The question is at which biaxial strain in the (001) plane the lattice thermal conductivity at 300 K of BN (zinc blende) reaches 617.34 W/(m K), within 10.00 W/(m K). Calculations with PET-OMat-S+D3(BJ) in UPET 0.3.1 provide the answer. Only the settings -1.5, 0, +1.5 and +3 % can be examined, as the runs are restricted to these values.

The value obtained at 0 %, the starting point, is 800.06 W/(m K). Since the value exceeds the target and one run gives no indication of direction, the next calculation is placed at −1.5 %, yielding 901.35 W/(m K). The straight line connecting the two latest results crosses the target at about +2.7 %, and the nearest available choice, +3 %, gives 615.08 W/(m K). This lies within the tolerance, and the search ended there.

In the table below, the runs described above appear in the sequence in which they were performed.

<table>
<tr><th>strain (%)</th><th>lattice thermal conductivity at 300 K (W/(m K))</th></tr>
<tr><td>0</td><td>800.06</td></tr>
<tr><td>−1.5</td><td>901.35</td></tr>
<tr><td>3</td><td>615.08</td></tr>
</table>